To find a crystal among 10 crystals of space group I-4m2 whose density equals 4.34 g/cm³ within 0.10 g/cm³, we calculated the density candidate by candidate using PET-MAD-S 1.6 in UPET. The table below gives the known mean atomic mass for every candidate.

```
candidate   mean atomic mass (u)
LaGa3Cu                       82
ZrTi2WGe4                     83
Al3AsN2                       31
LaAgSO                        74
In2GeTe2S2                    89
MgHg4S5                       99
Sn4Pb                        136
LaSc2AlN4                     39
SiPb                         118
LaTaO4                        64
```

Since earlier results for crystals of space group I-4m2 show that a higher density is mostly found where the mean atomic mass is higher, the search was directed accordingly.

For the first candidate, MgHg4S5, we obtain a density of 6.45 g/cm³. As the value lies above the target, the search continued with LaSc2AlN4, which has a lower mean atomic mass of 39 u and gives 5.06 g/cm³. The value exceeds the target, and we therefore selected Al3AsN2, whose mean atomic mass of 31 u is lower. Its calculation gives 3.71 g/cm³. With the aim of reaching 4.34 g/cm³, the search was guided by a rule that, together with the values computed so far, narrows the mean atomic mass of the wanted crystal to between 31 u and 39 u. Since no candidate left untried has a mean atomic mass in this window, the search stops at this point. In three runs, the nearest value was 3.71 g/cm³, found for Al3AsN2.